Using VASP with r2SCAN, we calculate the minimum direct gap of 11 sheets that contain tin one at a time, until one reaches 1.239 eV within 0.090 eV.

For reference, we list the mean nearest-neighbour distance of each candidate. These values come from earlier calculations.

```
candidate   mean nearest-neighbour distance (Å)
SnTe                                     2.9067
SrSnI2F2                                 2.7925
GeSnBi4Se8                               2.8256
Sn2SbPCl2                                2.4362
SnBiSbSe4                                2.8895
Pt2SnS6                                  2.4075
ZrSn2Se3S3                               2.5934
ZnSn3O4                                  2.0857
Sn2AsPCl2                                2.4048
GeSnS4                                   2.4526
Sn2BiPCl2                                2.4479
```

Among sheets that contain tin, a larger mean nearest-neighbour distance has mostly gone together with a smaller minimum direct gap in earlier results. This helps us decide which candidate to try next.

The calculation for GeSnBi4Se8 comes first and gives 0.484 eV.

The result is below the target. We therefore choose a candidate with a smaller mean nearest-neighbour distance, namely ZrSn2Se3S3 at 2.5934 Å, and obtain 1.219 eV.

That matches the target of 1.239 eV, so this is the crystal we wanted, and the search is complete after two runs.